**Candidate search for a given ionisation energy among films that contain indium**

11 films that contain indium are candidates. Goal: ionisation energy 5.05 eV within 0.08 eV. The ionisation energy of each is computed in turn with PBE+D3 in SIESTA 5.4.2. Structures: relaxed with PBE prior to these calculations. The band gap of each candidate is known from earlier calculations:

<table>
<tr><th>candidate</th><th>crystal structure</th><th>film</th><th>band gap (eV)</th></tr>
<tr><td>AlIn4P5(100)</td><td>Imm2</td><td>6.2 Å</td><td>0.8</td></tr>
<tr><td>AlInAs2(11-20)</td><td>R3m</td><td>6.3 Å</td><td>0.5</td></tr>
<tr><td>In2Si2O7(110)</td><td>C2/m</td><td>15.7 Å</td><td>2.0</td></tr>
<tr><td>AlInO3(11-20)</td><td>R3c</td><td>10.4 Å</td><td>1.7</td></tr>
<tr><td>Al2Ga2InSb5(11-20)</td><td>R3m</td><td>8.9 Å</td><td>0.8</td></tr>
<tr><td>In2O3(0001)</td><td>R-3c</td><td>9.8 Å</td><td>1.4</td></tr>
<tr><td>AlInCdO4(11-20)</td><td>R3m</td><td>5.0 Å</td><td>0.8</td></tr>
<tr><td>GaInAsP(11-20)</td><td>P3m1</td><td>4.1 Å</td><td>1.9</td></tr>
<tr><td>InBSbP(11-20)</td><td>P3m1</td><td>7.9 Å</td><td>0.9</td></tr>
<tr><td>InGaZnO4(11-20)</td><td>R3m</td><td>8.4 Å</td><td>1.4</td></tr>
<tr><td>AlGaInAs3(010)</td><td>Cm</td><td>8.3 Å</td><td>1.3</td></tr>
</table>

Among films that contain indium, a larger band gap mostly goes with a higher ionisation energy, according to earlier results. The search uses this. Starting with In2O3(0001), the calculation gives 6.45 eV. A candidate with a smaller band gap should bring the value down. The next one is AlInAs2(11-20), whose band gap is 0.5 eV, and it gives 5.10 eV. This crystal is the one sought. Search complete.